There are 13 films that contain gallium to choose from, and the target is a band gap of 0.34 eV, within 0.06 eV. Each candidate gets its own PBEsol calculation in VASP 6.6.1. As a starting point, here is the mean nearest-neighbour distance of each candidate from earlier calculations.

```
candidate          crystal structure                     film  mean nearest-neighbour distance (Å)
ScGaHgO4(11-20)                  R3m                    8.3 Å                                1.984
Ga4InP5(11-20)                   R3m                    5.9 Å                                2.354
Al2GaAs3(010)                   Imm2                    6.0 Å                                2.450
Sr3GaN3(0001)                 P6_3/m                    5.4 Å                                2.184
AlGaInBiSb4(100)                 I-4                   12.8 Å                                2.697
Ga2PN(100)                    Pmn2_1                    5.2 Å                                1.997
GaIn2Sb2As(010)                 Imm2                   19.9 Å                                2.619
Ga2InCuO4(11-20)               P-6m2                    4.5 Å                                1.892
AlGaInN3(11-20)                 P3m1                    6.5 Å                                1.894
GaAlAs2(100)                  Pmn2_1                    4.0 Å                                2.396
GaAlSb2(010)                      Cm                    8.3 Å                                2.714
AlGa2SbAs2(11-20)               P3m1                    4.1 Å                                2.444
GaBi(110)                          –  13 Å, Bi at the surface                                2.732
```

For films that contain gallium, earlier calculations suggest that the band gap is mostly smaller when the mean nearest-neighbour distance is larger. The choice of candidates follows that trend. To begin, ScGaHgO4(11-20) is calculated. Its band gap is 1.47 eV. Since the value is above the target, GaIn2Sb2As(010) follows, its mean nearest-neighbour distance of 2.619 Å being larger. It returns 0.00 eV. A linear estimate aims at a mean nearest-neighbour distance of about 2.472 Å, and Al2GaAs3(010), at 2.450 Å, is the nearest candidate remaining. It gives 0.22 eV. Joining the last two results with a straight line points to a mean nearest-neighbour distance of roughly 2.358 Å. That makes Ga4InP5(11-20), with 2.354 Å, the next choice. It returns 0.38 eV. That matches the target of 0.34 eV, so this crystal is the one sought.